### Biaxial strain in the (001) plane needed for a chosen density in GaFeCo2 (Cmmm)

This search uses PBEsol in GPAW to find out at which biaxial strain in the (001) plane the density of GaFeCo2 (Cmmm) comes to 8.858 g/cm³, within 0.010 g/cm³. Runs can be done only at 0, +1, +2 and +3 %, and at no other settings.

The search opens with a run at +3 %. The result is 8.657 g/cm³.
The current value is too low. It is known that stretching a crystal usually lowers its density, so +2 % is the sensible next setting. It gives 8.735 g/cm³.
Using a straight line through the two latest runs, the estimate is about +0.4 %. The nearest setting available is 0 %. Result: 8.864 g/cm³.
This result is within tolerance, and the search is done.